Tuning the volume per atom of GeSb2Te4 (R-3m) by biaxial strain in the (0001) plane

The question considered here is the biaxial strain in the (0001) plane at which GeSb2Te4 (R-3m) attains a volume per atom of 29.353 Å³, with a tolerance of 0.020 Å³. Calculations with PBEsol, carried out in VASP, are used to answer it. Calculations are available only at 0, +1.5, +3 and +4.5 %.

Starting at +3 %, the calculation gives 29.235 Å³.

Because stretching a crystal usually gives it more volume, a value that is too low points to +4.5 % as the next setting. This run gives 29.352 Å³. The result meets the target of 29.353 Å³ within the tolerance, so the search stops after two runs.